We sought the thickness of a film with (001) faces at which Na3PS4 (I-43m) had a band gap of 2.69 eV, within 0.02 eV, and answered the question with PBE+D3(BJ) in VASP. The crystal structures had been relaxed beforehand with PBEsol. Calculations could be performed at 6.9, 10.4, 13.8 and 17.3 Å, and at these settings alone.

The first run, at 10.4 Å, gave 2.51 eV.

As the result lay below the target and the direction was not yet known, a second run was made at 17.3 Å. This gave 2.36 eV.

The last step had gone the wrong way, so the next run was made on the other side, at 6.9 Å. It gave 2.68 eV.

It fell within the tolerance, so the search stopped at this point.